Selecting from crystals of three elements by minimum direct gap

Among 14 crystals of three elements, we look for one whose minimum direct gap equals 1.6 eV to within 0.1 eV. The minimum direct gap is calculated with r2SCAN in GPAW 26.7.0, one candidate after another. The following table summarises the formation energy for all candidates, as obtained in earlier calculations.

```
candidate         structure  formation energy (eV/atom)
Hf5SiN8               F-43m                       -1.62
Zn3HgTe4               P3m1                       -0.46
Zn5Te4Se               Imm2                       -0.62
CsCdI3     cubic perovskite                       -1.28
Mg3ZnO4                Cmmm                       -2.60
K4ZnAs2              C222_1                       -0.58
CaZnF4               I4_1/a                       -3.39
SiSn3O8                P2/m                       -2.02
WSnO5                    C2                       -2.03
Mg3Te2Se               C222                       -1.07
Cs3AuTe            P6_3/mmc                       -0.62
Rb2ICl               P4/mmm                       -1.99
SrMoS4               I4_1/a                       -1.16
Sc3C2I                P-3m1                       -0.93
```

Among crystals of three elements, a higher formation energy has mostly gone together with a smaller minimum direct gap in earlier results. We use this trend to decide which candidate to try next.

The first candidate is CaZnF4, and the calculation gives a minimum direct gap of 6.0 eV.

As the last result is too high, we pick Sc3C2I, whose formation energy of -0.93 eV/atom is higher, and find 1.0 eV.

A straight line through the last two results puts the target at a formation energy of about -1.23 eV/atom. Of the crystals left, CsCdI3 comes nearest, with -1.28 eV/atom, and it gives 0.6 eV.

Contrary to the rule of thumb, CsCdI3 took us further from the target, which shows that the formation energy does not decide everything. The search goes on. To raise the result, a candidate with a lower formation energy is selected: Rb2ICl (-1.99 eV/atom), giving 4.2 eV.

The straight line through the two most recent results reaches the target at a formation energy of about -1.48 eV/atom. Choosing the nearest remaining crystal, Hf5SiN8 with -1.62 eV/atom, we find 1.6 eV.

With this result inside the tolerance, we have found the crystal we were looking for.